A crystal with a formation energy of -1.38 eV/atom, within a tolerance of 0.10 eV/atom, is sought among 10 crystals of space group C2. Calculations are performed one crystal at a time, with r2SCAN in VASP.

The table below lists the mean nearest-neighbour distance of the candidates, as determined in earlier calculations.

| candidate | mean nearest-neighbour distance (Å) |
|---|---|
| Ta3NbN4 | 2.2157 |
| Sn2SeS3 | 2.4344 |
| Ti2SiGe3 | 2.5986 |
| Ta3NbGa4O16 | 1.9277 |
| Lu2TaNbO8 | 1.9533 |
| Ge2Se3S | 2.3138 |
| Al2Ga3Sb5 | 2.6618 |
| Ag3Au2Pt | 2.8563 |
| Ta2Mo8Si3Ge3 | 2.5349 |
| Ti2TaAl2W3 | 2.5690 |

The choice of candidates is guided by earlier results for crystals of space group C2, in which a larger mean nearest-neighbour distance mostly goes with a higher formation energy.

The search begins with Ge2Se3S, giving -0.33 eV/atom. Since the value was above the target, Lu2TaNbO8 was tried next, with a smaller mean nearest-neighbour distance of 1.9533 Å. The result was -3.51 eV/atom. Joining the last two results by a straight line, the target corresponds to a mean nearest-neighbour distance of approximately 2.1948 Å. The calculation for Ta3NbN4, the nearest remaining candidate at 2.2157 Å, gave -1.32 eV/atom. The result lies within the tolerance, and the crystal is taken as the one that was looked for.